Among 13 crystals that contain carbon, one with a Young's modulus of 193.55 GPa, within 10.00 GPa, is sought. The Young's modulus is obtained with PET-MAD-S 1.6 in UPET, one candidate per run. For each candidate, the formation energy from earlier calculations is given below.

| candidate | structure | formation energy (eV/atom) |
|---|---|---|
| HfNb2C | P6_3/mmc | -0.43 |
| Si4Ge5C | R3m | 0.25 |
| TaNb2C3 | R32 | -0.34 |
| Ti6AlInC2 | Fm-3m | -0.70 |
| ZrSiC2 | Pmc2_1 | -0.22 |
| Lu6ZnSnC2 | P4/mmm | -0.65 |
| VW2CN2 | Cm | -0.62 |
| TiSi4C5 | Imm2 | -0.28 |
| Zr3Nb3C2N4 | P4mm | -1.40 |
| Zr3Hf4C3N4 | I4mm | -1.63 |
| ZrHf2C2N | I4mm | -1.43 |
| Si2Sn3C3 | Pm | 0.59 |
| TiNbC2 | P4/mmm | -0.90 |

The candidates are crystals that contain carbon. For such crystals that contain carbon, earlier results link a higher formation energy with a lower Young's modulus in most cases. The choice relies on this link. The first candidate is ZrSiC2, with a Young's modulus of 148.99 GPa. Below target. Next is HfNb2C, chosen for its lower formation energy (-0.43 eV/atom), with the result 134.23 GPa. The result for HfNb2C moved away from the target, against the rule of thumb, so formation energy alone does not decide the outcome. The search continues. To bring the value up, Lu6ZnSnC2 is calculated next, with a lower formation energy of -0.65 eV/atom. It yields 168.69 GPa. Fitting a straight line to the last two points gives a target formation energy near -0.81 eV/atom. TiNbC2, with -0.90 eV/atom, is the nearest candidate left and gives 433.94 GPa. Joining the two most recent results by a straight line indicates a formation energy of about -0.67 eV/atom. Among those left, Ti6AlInC2 (-0.70 eV/atom) lies nearest and gives 188.38 GPa. This crystal is the one that was looked for, and the search ends here.